At which biaxial strain in the (0001) plane does FeSe (NiAs type) reach a net spin moment per atom of 1.131 μB, within 0.005 μB? PBE calculations in VASP 6.6.1 answer this. Only the settings -1.5, -0.75, 0, +0.75 and +1.5 % are available for runs.

At 0 %: 1.154 μB. Too high, so a probe at +1.5 % follows and gives 1.211 μB.

A linear estimate puts the target at about -0.61 %, so -0.75 % is next and gives 1.131 μB. The result is close enough to 1.131 μB, so the search is complete after three runs.